## Search over share of I replaced by Br for a target lattice parameter b in BiI (C2/m)

Task for BiI (C2/m): tune the share of I replaced by Br until the lattice parameter b hits 4.3710 Å, within 0.0070 Å. All runs use r2SCAN+D3(BJ) in the unnamed plane-wave code. The setup allows runs at 0, 25, 50, 75 and 100 % and at no other settings.

The run at 50 % gives 4.3100 Å. The result lies below the target. To find out which way to go, we run at 0 % and get 4.3743 Å. The value is close enough to 4.3710 Å, so the search closes after two runs.